The task is to find, among 13 crystals of space group R3m, a crystal whose maximum zone-centre phonon frequency without LO shift is 395 cm⁻¹ to within 20 cm⁻¹. Each candidate is calculated separately using SevenNet 0.13.0 with SevenNet-l3i5. For each candidate, the mean nearest-neighbour distance from earlier calculations is listed below.

```json
[
  {"candidate": "ZrSi7C8", "mean nearest-neighbour distance (Å)": 1.914},
  {"candidate": "GaInAsP", "mean nearest-neighbour distance (Å)": 2.461},
  {"candidate": "CoCu2Pt", "mean nearest-neighbour distance (Å)": 2.557},
  {"candidate": "MgHfZn3O6", "mean nearest-neighbour distance (Å)": 2.023},
  {"candidate": "HfAgS2", "mean nearest-neighbour distance (Å)": 2.638},
  {"candidate": "Mo4SeS7", "mean nearest-neighbour distance (Å)": 2.429},
  {"candidate": "WMoC", "mean nearest-neighbour distance (Å)": 2.124},
  {"candidate": "TiSnPb2O6", "mean nearest-neighbour distance (Å)": 2.104},
  {"candidate": "KLiTa2O6", "mean nearest-neighbour distance (Å)": 2.026},
  {"candidate": "BaCeO2F2", "mean nearest-neighbour distance (Å)": 2.365},
  {"candidate": "Zn3Cd2Te2S3", "mean nearest-neighbour distance (Å)": 2.481},
  {"candidate": "TiSiC2", "mean nearest-neighbour distance (Å)": 1.946},
  {"candidate": "In5BiSb4", "mean nearest-neighbour distance (Å)": 2.886}
]
```

For crystals of space group R3m, the maximum zone-centre phonon frequency without LO shift is mostly lower where the mean nearest-neighbour distance is larger, according to earlier results. This guided my choice.

The first calculation, for MgHfZn3O6, gives 613 cm⁻¹. Since the result is too high, I moved to BaCeO2F2, whose mean nearest-neighbour distance is larger at 2.365 Å. The result is 585 cm⁻¹. Above target, so the next candidate is HfAgS2, with a larger mean nearest-neighbour distance of 2.638 Å. It gives 291 cm⁻¹. Drawing a straight line through the two latest results suggests a mean nearest-neighbour distance of roughly 2.541 Å. The closest remaining crystal is CoCu2Pt, at 2.557 Å, which yields 289 cm⁻¹. Against the rule of thumb, CoCu2Pt took the result further from the target. The mean nearest-neighbour distance is clearly not the only factor, and the search goes on. Since the result is too low, I moved to Mo4SeS7, whose mean nearest-neighbour distance is smaller at 2.429 Å. The result is 390 cm⁻¹. With this result, I have found the crystal I was looking for, after five runs.